## Crystals of space group Pmmm: screening by formation energy

The question here is which of the 13 crystals of space group Pmmm comes to a formation energy of -3.282 eV/atom, to within 0.100 eV/atom. Calculations are done one candidate at a time, with MACE-MPA-0 in MACE 0.3.16.

The table below lists the mean nearest-neighbour distance of each candidate, taken from earlier calculations.

| candidate | mean nearest-neighbour distance (Å) |
|---|---|
| Ni3Pd2Pt3 | 2.6547 |
| ZrHfTiNbO8 | 2.0507 |
| ZrVSi2 | 2.6726 |
| MnCoPt2 | 2.6819 |
| Ti4CN3 | 2.1165 |
| FeCoPdPt | 2.6785 |
| Fe2CoNi2Pt3 | 2.6087 |
| Si2GeSnS8 | 2.3452 |
| SiGeSn2Se8 | 2.5852 |
| BaSrHfPbO6 | 2.2651 |
| CoAgRu2 | 2.5399 |
| Ti3WSi4 | 2.5642 |
| SrMgHfTiO6 | 2.1356 |

Earlier work on crystals of space group Pmmm suggests that their mean nearest-neighbour distances and formation energies mostly rise together, a larger mean nearest-neighbour distance going with a higher formation energy. That guided the selection here.

A first calculation for SiGeSn2Se8 returns -0.047 eV/atom. With the result too high, the next choice is ZrHfTiNbO8, which has a smaller mean nearest-neighbour distance (2.0507 Å). The calculation gives -3.213 eV/atom. As this is close enough to the target of -3.282 eV/atom, no further crystals were examined.